### Searching crystals that contain praseodymium for a given elastic constant C12

Here we look for a crystal among 9 crystals that contain praseodymium with an elastic constant C12 of 64.81 GPa, within 3.00 GPa, calculating the elastic constant C12 with MACE-MPA-0 in MACE candidate by candidate. From earlier calculations, the candidates have the following values of formation energy.

| candidate | structure | formation energy (eV/atom) |
|---|---|---|
| PrMgCd2 | Heusler | −0.339 |
| PrTiSO2 | P4/mmm | −2.553 |
| PrPd2Sb2 | I4/mmm | −0.797 |
| PrMg3 | Fm-3m | −0.120 |
| PrMg2Cd | Heusler | −0.182 |
| PrB6 | Pm-3m | −0.500 |
| La3PrCl4O4 | I4mm | −3.297 |
| PrCd3 | Fm-3m | −0.321 |
| PrMn2Ge2C | P4/mmm | −0.389 |

Among crystals that contain praseodymium, a higher formation energy has mostly gone with a lower elastic constant C12 in earlier results. That is a useful guide for picking the next candidate.

The search starts with PrMg2Cd, which gives 28.42 GPa. Too low. Moving to a lower formation energy, the next choice is PrPd2Sb2 (−0.797 eV/atom), which yields 66.05 GPa. The result falls within the tolerance, so this crystal is the answer and no more candidates need checking.